This section determines the pressure at which TaVO5 (I4mm) attains a lattice parameter a of 5.088 Å, with a tolerance of 0.001 Å. All runs use rev-vdW-DF2 in CP2K. The available runs are limited to 0, 2, 4 and 6 GPa.

A first calculation at 0 GPa gives 5.112 Å.

At this stage the value is too high. Because pressure usually shortens the lattice parameters, the search moves to 4 GPa. The result is 5.093 Å.

The target is still ahead. The next setting, 6 GPa, gives 5.088 Å.

This meets the target of 5.088 Å within the tolerance. The search stops after three runs.